We want to find the biaxial strain in the (0001) plane at which ScFeBi2O6 (R3) has a band gap of 0.90 eV, give or take 0.01 eV. To do so, we run calculations with PBEsol in VASP. It helps to keep in mind that the calculations cover just -2.4, -1.2, 0, +1.2 and +2.4 %, and nothing beyond these settings.

The search opens at 0 %, with a result of 0.83 eV. The value is below the target, but from one run we cannot yet tell which way the setting should change. A second run at +1.2 % gives 0.87 eV. A linear estimate from the last two runs puts the target near +2.1 %. The nearest setting we can use is +2.4 %, and it yields 0.90 eV. The target of 0.90 eV has now been reached closely enough, and the search finishes after three runs.

Taken together, the runs described above look like this, listed in the order they were performed.

| strain (%) | band gap (eV) |
|---|---|
| 0 | 0.83 |
| 1.2 | 0.87 |
| 2.4 | 0.90 |